This section reports on a search among 12 films with (11-20) faces for one with a surface energy of 1.04 J/m², with a tolerance of 0.09 J/m². Each candidate is calculated in turn with PET-OMAD-S in UPET 0.3.1. Earlier calculations provide the mean nearest-neighbour distance for every candidate, as set out in the following table.

```
candidate         crystal structure    film  mean nearest-neighbour distance (Å)
TaP(11-20)                  WC type  11.5 Å                               2.4916
TaMoN2(11-20)                  P3m1   9.2 Å                               1.9880
Sn3TeSe2(11-20)               P-3m1   6.5 Å                               2.8974
KBiS2(11-20)                   R-3m   8.3 Å                               2.7142
TaN(11-20)                  WC type   8.8 Å                               2.1333
Ba2ScTaS6(11-20)                R-3  10.6 Å                               2.5149
GaAlP2(11-20)                   R3m   5.8 Å                               2.3321
InAg2Au(11-20)                 P3m1   7.5 Å                               2.7662
In3SbPN(11-20)                 P3m1   6.1 Å                               2.3769
Ga2AsP(11-20)                  P3m1   7.8 Å                               2.3609
CdSnAs2(11-20)                 R-3m   7.9 Å                               2.6977
Cd2HgSeS2(11-20)               P3m1   6.4 Å                               2.4960
```

For films with (11-20) faces, a larger mean nearest-neighbour distance has mostly been accompanied by a lower surface energy in earlier results. This relation is used to direct the search.

1. The search started from Sn3TeSe2(11-20), for which the calculated surface energy is 0.55 J/m².
2. Since the value falls short of the target, the next candidate was chosen with a smaller mean nearest-neighbour distance. This is InAg2Au(11-20), at 2.7662 Å, and the result was 0.77 J/m².
3. From a linear estimate through the last two points, a mean nearest-neighbour distance of about 2.6052 Å is expected to meet the target. Ba2ScTaS6(11-20), with 2.5149 Å, lies closest, and it gave 0.53 J/m².
4. The result for Ba2ScTaS6(11-20) moved away from the target, contrary to the rule of thumb, which indicates that mean nearest-neighbour distance is not the only factor. The search continues. As the value is too low, the search moved to a smaller mean nearest-neighbour distance, taking Ga2AsP(11-20) (2.3609 Å). The outcome was 0.67 J/m².
5. The last result is too low, so a crystal with a smaller mean nearest-neighbour distance was taken next: GaAlP2(11-20), with a mean nearest-neighbour distance of 2.3321 Å. It gave 0.99 J/m².

As this agrees with the target of 1.04 J/m², the crystal in question is the one sought, found after five runs.